Search among crystals of space group P2_1/c for a given mean nearest-neighbour distance

One candidate at a time, PET-MAD-S 1.6+D3(BJ) calculations in UPET give the mean nearest-neighbour distance of 12 crystals of space group P2_1/c, until one reaches 2.684 Å within 0.050 Å. For all candidates, the mean atomic mass is known beforehand:

| candidate | mean atomic mass (u) |
|---|---|
| TiGeO4 | 30.7 |
| AuCl3 | 75.8 |
| HgH6C2 | 25.6 |
| LaAs2 | 96.3 |
| BiBr3 | 112.2 |
| SnSiO4 | 35.1 |
| C5Cl4 | 22.4 |
| LiAgF4 | 31.8 |
| C5F4 | 15.1 |
| ZnGeN2 | 41.5 |
| C5Br4 | 42.2 |
| HfSiO4 | 45.1 |

Among crystals of space group P2_1/c, a higher mean atomic mass has mostly gone with a larger mean nearest-neighbour distance in earlier results. The search uses this as a guide.

The mean nearest-neighbour distance of C5F4, the first candidate, comes out as 1.340 Å. The value is below the target. A candidate with a higher mean atomic mass, LaAs2 at 96.3 u, gives 2.664 Å. This crystal satisfies the target within tolerance and is the one sought.